### Adjusting the lattice parameter a of Ca3WO6 (P2_1/c) by varying the share of Ca replaced by Mg

In this example we ask at which share of Ca replaced by Mg the lattice parameter a of Ca3WO6 (P2_1/c) reaches 5.4064 Å, within 0.0200 Å. We answer the question with calculations using r2SCAN in VASP. It should be kept in mind that runs are possible at 0, 33.3, 66.7, 83.3 and 100 % and at no other settings.

At 83.3 %, the calculated value is 5.2268 Å. The result falls short of the target. With only one point, the right direction is unknown, so a second calculation follows at 33.3 %. It gives 5.4145 Å.

With this result the target is met within the tolerance. In total the search required two runs. Interpolating between the calculated points, we expect exactly 5.4064 Å at about 35.5 %.